This search concerned the pressure needed for LaHO (Fddd) to reach a density of 5.242 g/cm³, within 0.030 g/cm³. The density was calculated with PBE, using the unnamed code. Runs could be performed only at 0, 3, 6, 9 and 12 GPa.

The search began at 0 GPa, which gave 4.914 g/cm³. At this stage the result was too low. It is known that pressure raises the density, so the search moved to 3 GPa. There the value was 5.083 g/cm³. A straight line through the last two runs reached the target at about 5.8 GPa. The nearest available setting was 6 GPa, which gave 5.240 g/cm³. The search was therefore finished, having reached 5.242 g/cm³ within the tolerance.